The task is to pick from 11 crystals of space group C2/m the one whose density comes within 0.300 g/cm³ of 4.723 g/cm³. Calculations with PBE in VASP are run for one candidate at a time.

Each candidate is listed below together with its mean atomic mass, which is known beforehand.

| candidate | mean atomic mass (u) |
|---|---|
| Zr3Hf2Se10 | 95 |
| NaAgAuAs | 101 |
| Na2Al3AgO6 | 28 |
| Hf5N5O2 | 83 |
| Li2Al3AgO6 | 25 |
| LaLuTl2S4 | 106 |
| NaLiTi2O4 | 24 |
| CrMoB8 | 23 |
| Na2IrO3 | 48 |
| TaCu | 122 |
| Y9ScIn2N12 | 52 |

The search is guided by a trend seen in earlier results for crystals of space group C2/m. In these, the ones with a higher mean atomic mass mostly have a higher density as well. The first candidate is Y9ScIn2N12, and its density comes out as 6.059 g/cm³. Since the result is too high, we choose Na2Al3AgO6, whose mean atomic mass of 28 u is lower. The calculation gives 4.479 g/cm³. We have therefore found the crystal we were looking for, after two runs in total.